The question was at which strain along [001] under uniaxial stress the mean nearest-neighbour distance of Fe2NiRu (P4/mmm) reaches 2.4535 Å, to within 0.0002 Å. I've tried to answer it with PBEsol calculations in VASP. The calculations can only be run at 0, +1, +2 and +3 %.

Starting at 0 %, I obtained 2.4434 Å. So far the value had come out too low. As stretching a crystal usually moves its atoms apart, the sensible next step was +1 %, and that run gave 2.4527 Å.

Still short of the target, though heading the right way, so I pushed on to +2 % and got 2.4534 Å. That falls within the tolerance, so no further runs were needed.